Here is the search for a Fermi velocity of 6.726 ×10⁵ m/s, within 0.200 ×10⁵ m/s, among 15 crystals that contain copper. Each candidate was calculated in turn with PW91 in SIESTA. The crystal structures were relaxed with PBE before these calculations. The mean atomic mass was already known for every candidate, as listed below.

| candidate | mean atomic mass (u) |
|---|---|
| Cu3Pd (Cu3Au type) | 74 |
| TiCoCu2 (Pmmm) | 58 |
| YInCu2 (Heusler) | 83 |
| LiTiNiCu (P4mm) | 44 |
| TiGaNiCu (P4mm) | 60 |
| InCuO2 (P3m1) | 53 |
| CuO (P4_2/mmc) | 40 |
| TiZnNiCu (P4mm) | 59 |
| LuInCu2 (Heusler) | 104 |
| TiCdNiCu (P4mm) | 71 |
| AlCoCu (half-Heusler) | 50 |
| CuPt (WC type) | 129 |
| InCuAgPd (P3m1) | 98 |
| NiCu2Ru (R3m) | 72 |
| ScInCu2 (Heusler) | 72 |

The guide here was a trend from earlier results for crystals that contain copper, in which a higher mean atomic mass mostly comes with a higher Fermi velocity.

The first candidate was TiCdNiCu, and its Fermi velocity came out as 4.168 ×10⁵ m/s. With the result too low, LuInCu2 came next because of its higher mean atomic mass (104 u). It gave 7.189 ×10⁵ m/s. A linear estimate from the last two results gives a mean atomic mass of about 99 u. The nearest candidate still left was InCuAgPd (98 u), which gave 8.464 ×10⁵ m/s. That moved away from the target. So for InCuAgPd the mean atomic mass alone doesn't decide it. To bring the value down, I chose YInCu2, with a lower mean atomic mass of 83 u, and it gave 6.770 ×10⁵ m/s. The target is met by YInCu2, with 6.770 ×10⁵ m/s, and the search needed four runs.